## How to search crystals that contain gallium for a target volume per atom

Here we search among 9 crystals that contain gallium for a volume per atom of 10.5 Å³. A result within 0.5 Å³ counts as a match. We calculate the candidates one after another with CHGNet 0.3.0 in the chgnet package.

To guide the search, we can use the mean atomic mass, which is known for all candidates. Here it is:

| candidate | structure | mean atomic mass (u) |
|---|---|---|
| GaAl3As4 | Amm2 | 56.3 |
| GaAlAs2 | Cm | 61.6 |
| Ga2Au | antifluorite | 112.1 |
| V2GaC | P6_3/mmc | 45.9 |
| GaIn3N4 | Cm | 58.8 |
| GaAlN2 | P4/mmm | 31.2 |
| GaInP2 | P3m1 | 61.6 |
| GaIn3As2P2 | Amm2 | 78.2 |
| GaInP2 | R-3m | 61.6 |

Among crystals that contain gallium, a higher mean atomic mass mostly goes together with a larger volume per atom, as earlier results show. This gives us a useful hint for choosing the next candidate. First we take GaIn3N4, for which the volume per atom is 14.9 Å³. To bring the value down, a crystal with a lower mean atomic mass is needed. V2GaC, with a mean atomic mass of 45.9 u, gives 12.1 Å³. If we draw a straight line through the last two results, it reaches the target at a mean atomic mass of roughly 38.5 u. The closest remaining candidate is GaAlN2 (31.2 u), which gives 9.2 Å³. Here the search stops without a result. If we follow the rule that guided it and look at the values gathered so far, the mean atomic mass we are after should be between 31.2 u and 45.9 u. No untried candidate sits inside those bounds. Of all the crystals we computed in three runs, GaAlN2 came closest, with a value of 9.2 Å³.